Task: find the strain along [0001] under uniaxial stress that gave Si3N4 (P31c) a minimum direct gap of 4.76 eV, to within 0.02 eV. The calculations were done with PBEsol in VASP. Calculations were limited to the settings -0.8, 0, +0.8 and +1.6 %.

Starting at 0 %, we found 4.60 eV. As the first value was too low and its trend unknown, a second run was made at +0.8 %, which gave 4.70 eV.

Drawing a straight line through the last two results, we estimated the target at about +1.28 %. We ran at +1.6 %, the nearest available setting, and obtained 4.80 eV. We found that the target of 4.76 eV fell between the results for +0.8 % and +1.6 %, which were adjacent settings. Neither was within the tolerance. The best available setting was therefore +1.6 %, with 4.80 eV, and a straight line between the two results suggested about +1.28 %.